The aim is to find, among 16 crystals of space group Amm2, one with a transverse speed of sound of 2.86 km/s, within 0.10 km/s. Candidates are calculated one after the other with PET-OMat-S in UPET 0.3.1.

Known values of the volume per atom, from previous calculations, for all candidates:

| candidate | volume per atom (Å³) |
|---|---|
| TaNb5P6 | 16.2 |
| TaCr2WP4 | 13.8 |
| IrMoO5 | 13.4 |
| ZrNbZn2 | 17.7 |
| ZrFe2WO8 | 14.0 |
| CuAuPt4Sn2 | 16.8 |
| GdYGe2 | 23.5 |
| Co2Ni2Pd3Pt | 13.3 |
| ZrTiPdSi3 | 16.0 |
| Co9Pd | 11.3 |
| Ti3Nb2VN6 | 9.9 |
| Cu2AgSn | 16.3 |
| NbMnB2 | 10.1 |
| Cd3CoSeS3 | 24.8 |
| ZrHf3N2 | 15.7 |
| Zr2TeSe | 22.1 |

The choice of the next candidate follows a trend from earlier results for crystals of space group Amm2: where the volume per atom is larger, the transverse speed of sound is mostly lower.

1. The first candidate is IrMoO5. Its transverse speed of sound comes out as 3.49 km/s.
2. Too high. A crystal with a larger volume per atom is chosen, TaNb5P6 (16.2 Å³), and gives 4.09 km/s.
3. The result for TaNb5P6 moved away from the target, against the rule of thumb. The volume per atom alone does not decide the outcome. The search continues. Since the value is above the target, the search moves to a larger volume per atom. GdYGe2, at 23.5 Å³, yields 2.60 km/s.
4. By a linear estimate, the target corresponds to a volume per atom of about 22.2 Å³. Among the remaining crystals, Zr2TeSe at 22.1 Å³ is closest. It gives 2.80 km/s.

The search ends with this crystal.